**Among crystals of space group P-6m2: a crystal with a specified volume per atom**

This brief searches 11 crystals of space group P-6m2 for a volume per atom of 20.90 Å³ within 0.60 Å³. Candidates are calculated one by one with PBE in VASP 6.6.1.

The mean atomic mass of each candidate is already known and is listed below.

| candidate | mean atomic mass (u) |
|---|---|
| ScV6GaGe5 | 60 |
| AlGaIn2Sn8P4 | 87 |
| BaCaMn2O6 | 38 |
| Zr2NbN3 | 53 |
| Co5Ru3 | 75 |
| Ba5Ni5Sb | 100 |
| Ti4P2IBr | 58 |
| Ta2Nb3N5 | 71 |
| Mn2CdSb | 86 |
| LiInBiCl | 92 |
| TiSiO4 | 23 |

Earlier results for crystals of space group P-6m2 show that those with a higher mean atomic mass mostly have a larger volume per atom, which guides the choice.

First comes Ba5Ni5Sb. Its volume per atom is 27.59 Å³.

The last result is too high, so a crystal with a lower mean atomic mass comes next: Mn2CdSb, at 86 u. It gives 20.98 Å³.

Close enough to 20.90 Å³, so this crystal is the one looked for.